At what strain along [11-20] under uniaxial stress does NbCuO3 (R-3c) reach a mean nearest-neighbour distance of 1.9859 Å, to within 0.0006 Å? Calculations with PBE in VASP can settle this. The choice is limited to -3, -2, -1 and 0 %, so any answer has to be one of those.

The run at 0 % is the starting point, and it yields 1.9989 Å. The value so far is too high. Since stretching a crystal usually moves its atoms apart, the next setting to try is -1 %, and that gives 1.9946 Å. A linear estimate from the last two runs says about -3.0 %. So the next run is at -3 %, the nearest available, giving 1.9860 Å. The result is within the tolerance around the target, which ends the search after three runs.